Among 9 crystals that contain strontium, which one has a bulk modulus of 165.9 GPa (within 5.0 GPa)? We compute candidates singly with MACE-MPA-0 in MACE.

We start from the formation energy of the candidates, which earlier calculations provide and the following table shows.

| candidate | structure | formation energy (eV/atom) |
|---|---|---|
| Ba2SrZr3O9 | P4/mmm | -3.371 |
| Sr7Ca | Fm-3m | 0.009 |
| SrY4PbO8 | Amm2 | -3.160 |
| Sr3HfTa2O9 | Cmmm | -3.168 |
| BaSr3I4O2 | Cm | -2.316 |
| SrInSn | Pnma | -0.502 |
| SrMgTe2 | R-3m | -1.266 |
| Sr3PN | Pm-3m | -0.795 |
| Sr2HfPbO6 | C2/m | -2.710 |

Earlier results for crystals that contain strontium show that those with a higher formation energy mostly have a lower bulk modulus. We use this to guide the choice. The search begins with SrInSn and obtains 33.4 GPa. We need a lower formation energy and take Sr3HfTa2O9, with -3.168 eV/atom. It returns 167.7 GPa. With this the target 165.9 GPa is reached, and this crystal is our answer. The search uses two runs.